The question is which thickness of a film with (10-10) faces brings the electron affinity of HgTe (wurtzite) to 4.401 eV, within 0.030 eV. Each run uses PBE in VASP 6.6.1. The geometries come from an earlier relaxation with PBEsol. Only the settings 4, 8, 12 and 15.9 Å are available for runs.

The search starts at 8 Å and gets 4.156 eV. One run cannot tell which way raises the value. A run at 15.9 Å gives 4.585 eV.

The results at 8 Å and 15.9 Å bracket the target. At 12 Å, between them, the result is 4.415 eV. The result lies within tolerance, and the search is complete after three runs.

Table of runs, in order of execution:

| thickness (Å) | electron affinity (eV) |
|---|---|
| 8 | 4.156 |
| 15.9 | 4.585 |
| 12 | 4.415 |